## Setting the volume per atom of Nb3AsP2 (Cm) by adjusting the biaxial strain in the (001) plane

Using UPET at the PET-OMAD-S level, I search for the biaxial strain in the (001) plane that brings the volume per atom of Nb3AsP2 (Cm) to 16.374 Å³, with a tolerance of 0.020 Å³. Calculations were feasible at 0, +0.75, +1.5 and +2.25 % and at no other setting.

My first run, at 0 %, gives 16.119 Å³. At this point my result was too low. It is known that stretching a crystal usually gives it more volume, so the next setting I chose was +0.75 %, and it yielded 16.249 Å³. A linear estimate from the last two points gives about +1.47 %. I therefore run at +1.5 %, the nearest available setting, and get 16.384 Å³. The result agrees with 16.374 Å³ within the tolerance, which concluded the search. In total I made three runs.